Among 10 crystals of space group R3m that contain selenium, we looked for a transverse speed of sound of 2.427 km/s, within 0.050 km/s. The transverse speed of sound was computed with PET-OMat-S in UPET for one candidate at a time. The table below lists the volume per atom of each candidate from earlier calculations.

| candidate | volume per atom (Å³) |
|---|---|
| Mg2Cd2TeSe3 | 30.130 |
| CrCdSe2 | 27.016 |
| Cd5Hg3SeS7 | 26.898 |
| Hg5Te4Se | 35.750 |
| Be3CdSeS3 | 17.578 |
| CuSnTeSe | 23.554 |
| InAuTeSe | 32.096 |
| Mg2Be2TeSe3 | 23.517 |
| SnPb4TeSe4 | 30.636 |
| Mg2Cd3SeS4 | 25.649 |

The choice of candidates followed a trend from earlier results for crystals of space group R3m that contain selenium. In these, the transverse speed of sound mostly falls as the volume per atom rises.

For Mg2Cd2TeSe3, the first candidate, the transverse speed of sound is 1.817 km/s. The result falls short of the target. Mg2Cd3SeS4, with its smaller volume per atom of 25.649 Å³, gives 2.149 km/s. A straight line through the last two results puts the target at a volume per atom of about 21.897 Å³. Of the remaining candidates, Mg2Be2TeSe3 comes nearest (23.517 Å³). It gives 2.425 km/s. Mg2Be2TeSe3 meets the target with 2.425 km/s, after three runs.